### Matching a wanted formation energy within crystals of space group P3m1 that contain aluminium

The task: find, among 13 crystals of space group P3m1 that contain aluminium, a crystal whose formation energy is −0.219 eV/atom within 0.030 eV/atom. We run SevenNet-0 in SevenNet, one candidate at a time.

Here is the volume per atom of each candidate, as found in earlier calculations.

```
candidate      volume per atom (Å³)
Al3Ga5Sb4AsN3                21.190
AlGaIn2N4                    13.546
Al2Ga4PN5                    12.573
AlIn2Bi3                     38.144
AlGaIn2As4                   26.598
Zr3Mn8Al                     13.900
Al5GaP6                      20.851
AlGa3As3N                    20.845
Al2GaBAs4                    20.995
AlInAsP                      24.809
Al4GaBN6                     10.045
AlBPN                        11.610
Y3AlIn2N6                    16.490
```

Among crystals of space group P3m1 that contain aluminium, a larger volume per atom has mostly gone with a higher formation energy in earlier results. That guides which candidate we try.

1. For Al2Ga4PN5, the first candidate, the formation energy is −0.640 eV/atom.
2. Below the target, so a larger volume per atom is next: Al3Ga5Sb4AsN3 with 21.190 Å³. Result: −0.055 eV/atom.
3. Drawing a line through the last two points, the target sits near a volume per atom of 18.774 Å³. AlGa3As3N comes closest with 20.845 Å³ and gives −0.205 eV/atom.

The search stops with this crystal, since it is the one we were looking for.